The goal is a change in volume per atom of -3.6 % for SiGeO4 (Fmmm), within 0.4 %. We look for the pressure that gives it. The runs use rigid-ion Morse in LAMMPS. There are runs at 4, 8, 12 and 16 GPa. Those are the only settings we can use.

First try: 12 GPa. That gives -9.0 %. Too low. With only one point, the direction is unclear. A second run at 8 GPa gives -6.3 %.

From a straight line through the last two runs, the target sits at roughly 4.0 GPa. Running at 4 GPa, the closest option, gives -3.4 %. That result falls inside the tolerance. The search ends here, with three runs in total.